Selecting among crystals of three elements by minimum direct gap

This section identifies which of 12 crystals of three elements reaches a minimum direct gap of 3.906 eV to within 0.100 eV. Each candidate is calculated in turn with PBEsol0 in VASP 6.6.1. The geometries entering these calculations had been relaxed with PBEsol.

Below, each candidate is listed with its known mean atomic mass.

| candidate | structure | mean atomic mass (u) |
|---|---|---|
| Hg5Te4S | R3m | 154.54 |
| MgZn3O4 | P3m1 | 35.56 |
| Ga4InP5 | I-4 | 54.86 |
| CdZnS2 | P-4m2 | 60.48 |
| Y3ScO6 | R3 | 40.77 |
| Mg2Hg3O5 | Imm2 | 73.04 |
| NaLiSe | P4/nmm | 36.30 |
| Zn5Te4S | R3m | 86.94 |
| RbLiSe | P4/nmm | 57.13 |
| Ce2SnO6 | P-3m1 | 54.99 |
| ZnCdSe2 | P-4m2 | 83.93 |
| Cd2TeSe | P3m1 | 107.85 |

Earlier results for crystals of three elements show that those with a higher mean atomic mass mostly have a smaller minimum direct gap. This guides the choice of candidates.

1. We start with ZnCdSe2, which gives 2.423 eV.
2. To raise the result, we select Ce2SnO6, with a lower mean atomic mass of 54.99 u. Its value is 3.926 eV.

With a result matching 3.906 eV, this crystal is the one sought, identified after two runs.